This workflow looks for the share of Si replaced by Ge that brings the lattice parameter c of W2MoSi6 (C222) to 6.753 Å, allowing a deviation of 0.009 Å, and answers the question with r2SCAN+D3(BJ)-ATM calculations in the unnamed code. No runs can be made between the listed settings, which are 0, 33.3, 50, 83.3 and 100 %.

The first run, at 50 %, gives 6.676 Å. As the result is too low and the direction of change is not yet known, the workflow tries 0 % next and obtains 6.580 Å. Following a straight line through the previous two runs, the target should lie near 90 %. The nearest setting that can be used is 83.3 %, and it yields 6.725 Å. Drawing a straight line through the two most recent results puts the target near 99 %, so the next run uses the closest available setting, 100 %, and obtains 6.753 Å. This result lies within the tolerance around the target of 6.753 Å, so the search stops here after four runs.